Search over biaxial strain in the (100) plane for a target volume per atom of Hg2GeSe4 (I-4)

Runs with r2SCAN in VASP 6.6.1 were carried out on Hg2GeSe4 (I-4) to find the biaxial strain in the (100) plane that gives a volume per atom of 27.432 Å³, within 0.020 Å³. Runs are possible at 0, +0.5, +1 and +1.5 % and at no other settings.

A first run was made at 0 %, giving 27.247 Å³.

The result so far is too low. Given that stretching a crystal usually gives it more volume, the appropriate next setting is +0.5 %, and the value obtained with it is 27.366 Å³.

According to a straight line through the last two points, the target lies at about +0.78 %. A run at the nearest setting, +1 %, yielded 27.485 Å³.

Neither +0.5 % nor +1 % gives a result within the tolerance, although the target of 27.432 Å³ lies between their results and no setting exists between them. The setting +1 % comes closest, with 27.485 Å³. A linear estimate puts the target at about +0.78 %.